The task: find the share of O replaced by Se that gives CaO (rock salt) a longitudinal speed of sound of 4.783 km/s, within 0.200 km/s. We use PET-OMAD-S in UPET. The available runs use 0, 25, 75 and 100 %, and nothing lies in between.

We start at 75 % and obtain 5.338 km/s. The value is too high, but one run cannot tell us the direction. So we try 100 % and obtain 4.819 km/s. With this value inside the tolerance, no further run is needed.